### Finding the biaxial strain in its plane that sets the film height of NbWSe2S2 (single layer)

We look for the biaxial strain in its plane at which NbWSe2S2 (single layer) has a film height of 3.29 Å. A deviation of up to 0.01 Å is accepted. Each run is a PBEsol calculation with VASP. The list of possible settings is fixed: -1.5, -0.75, 0, +0.75 and +1.5 %. Runs at other settings are not possible.

The search begins at 0 %, with a result of 3.25 Å. We are below the target. With one point the direction is unclear, so the next run is at +0.75 %. It yields 3.23 Å. From a linear estimate, the target lies at about -1.50 %. We pick -1.5 %, the nearest available setting, and get 3.29 Å. The result falls within the tolerance. The search is done, with three runs in total.